Consider 15 tin-doped crystals. Using PBEsol in VASP, we calculate the maximum gap near the Fermi level candidate by candidate until one reaches 1.081 eV within 0.090 eV.

The distance to the site's neighbours of every candidate is already known from earlier calculations, and the values are collected in the following table.

```
candidate    crystal structure                             defect  mean distance to neighbours (Å)
ScAlGa2N4                P-42m         Sn-doped, cell of 32 atoms                            2.106
Al3In3AsP5                P3m1         Sn-doped, cell of 48 atoms                            2.581
Li2BiAsO6                   R3         Sn-doped, cell of 40 atoms                            2.082
Na3AsS4                  I-43m         Sn-doped, cell of 32 atoms                            2.396
Sc2AlInN4                 P2/m         Sn-doped, cell of 32 atoms                            2.229
AlAgSiO4                   I-4         Sn-doped, cell of 35 atoms                            2.042
Ga4GeO8                   C2/m         Sn-doped, cell of 26 atoms                            2.093
ScInO3                     R3c         Sn-doped, cell of 40 atoms                            2.155
K3Li3AsP                   R3m         Sn-doped, cell of 32 atoms                            2.713
NaLiNb2O6                   R3         Sn-doped, cell of 40 atoms                            2.030
Si3Ge3As2P4                  –  Sn-doped, sheet, cell of 36 atoms                            2.712
LiAlS2                     R3m         Sn-doped, cell of 28 atoms                            2.638
LiTi2InO6                   R3         Sn-doped, cell of 40 atoms                            2.150
MgIn2S4               I4_1/amd         Sn-doped, cell of 28 atoms                            2.672
Al2InP3                     Cm         Sn-doped, cell of 36 atoms                            2.566
```

Earlier results for tin-doped crystals show that distance to the site's neighbours and maximum gap near the Fermi level mostly move in opposite directions, so that a larger distance to the site's neighbours tends to go with a smaller value of maximum gap near the Fermi level. We use this to guide the choice among the candidates. Beginning with Sn-doped Sc2AlInN4, we find 1.503 eV. Since the result is too high, we choose Sn-doped Na3AsS4, whose distance to the site's neighbours of 2.396 Å is larger. The calculation gives 1.490 eV. We are above the target and therefore move to a larger distance to the site's neighbours. For Sn-doped Al2InP3, at 2.566 Å, we find 1.157 eV. This is the crystal we were looking for, and it took three runs to find it.